We seek the strain along [010] under uniaxial stress for which the calculated mean nearest-neighbour distance of WP2 (C2/m) equals 2.394 Å within 0.001 Å. All runs use PET-MAD-S 1.6 in UPET. The setting can take only the values -3, -1.5, 0, +1.5 and +3 %, and each run uses one of these.

We begin at -3 %, which yields 2.381 Å.

So far the value is too low. It is known that stretching a crystal usually moves its atoms apart. The search therefore moves to -1.5 %, with the result 2.386 Å.

From a linear estimate based on the last two runs, the target should be reached at roughly +0.9 %. The nearest available setting is +1.5 %, so the next run is made there. It gives 2.394 Å.

Since this value is within the tolerance, no further run is needed. In total, the search took three runs.